For Pr2O3 (P-3m1), the strain along [1-100] under uniaxial stress that brings the mean nearest-neighbour distance to 2.393 Å within 0.003 Å was sought through calculations with SevenNet-l3i5 in SevenNet 0.13.0. Only the values -4.5, -3, -1.5 and 0 % can be sampled in the calculations.

The search was begun at 0 %, where 2.419 Å was obtained.

The result up to this point was too high. This, together with the fact that stretching a crystal usually moves its atoms apart, led to -1.5 % being calculated next, and 2.402 Å was obtained.

The direction proved correct but the step too small, and a further run at -3 % gave 2.387 Å.

Between -3 % and -1.5 %, two neighbouring settings, the target of 2.393 Å is passed, but neither result lies within the tolerance. The nearer one belongs to -3 % and amounts to 2.387 Å. On a straight line between the two, the target would be reached at about -2.4 %.